For Sc6InN7 (R-3m), find the biaxial strain in the (0001) plane that gives a mean nearest-neighbour distance of 2.296 Å, to within 0.003 Å. You compute each setting with PBEsol in VASP. Only the settings 0, +1.5, +3 and +4.5 % are available for runs.

Run one uses 0 % and returns 2.242 Å. So far the result is too low. We know that stretching a crystal usually moves its atoms apart. This tells us which side to search, and the next run uses +3 %, which gives 2.277 Å. Drawing a straight line through the last two results puts the target near +4.6 %. The run at +4.5 %, the nearest setting, gives 2.295 Å. This lies within the tolerance, so the search stops.